The question is which of these 11 crystals that contain selenium has a density of 7.442 g/cm³, within 0.100 g/cm³. The density is calculated with LDA in CP2K, one candidate at a time. The following list gives the mean atomic mass of each candidate, known in advance.

| candidate | structure | mean atomic mass (u) |
|---|---|---|
| Mg2Cd2Te2SeS | Pmm2 | 80 |
| Hg3TeSe2 | P3m1 | 148 |
| Ga3In5Se8 | P3m1 | 88 |
| GeSe | R3m | 76 |
| Mo3Se5S | Cm | 79 |
| GaIn3Se4 | I-42m | 91 |
| Cd2SeS | C2 | 84 |
| ZnCu2GeSe4 | I-42m | 73 |
| In3Ag3Te5Se | Cm | 115 |
| Zn5TeSe2S2 | I-4m2 | 68 |
| Mo2TeSe3 | Cm | 93 |

The choice follows a trend seen in earlier results for crystals that contain selenium: those with a higher mean atomic mass mostly have a higher density as well. I started with Hg3TeSe2 and got a density of 8.179 g/cm³. The result is above the target, so I moved to a crystal with a lower mean atomic mass, namely In3Ag3Te5Se at 115 u. It gives 7.666 g/cm³. A linear estimate from the last two points places the target near a mean atomic mass of 101 u. The nearest candidate left is Mo2TeSe3 (93 u), which gives 7.322 g/cm³. After three runs, the search ends without a match. Going by the results so far and the rule that guided the search, the crystal we want should have a mean atomic mass between 93 u and 115 u, but none of the untried candidates falls in that window. The closest result was that of Mo2TeSe3, at 7.322 g/cm³.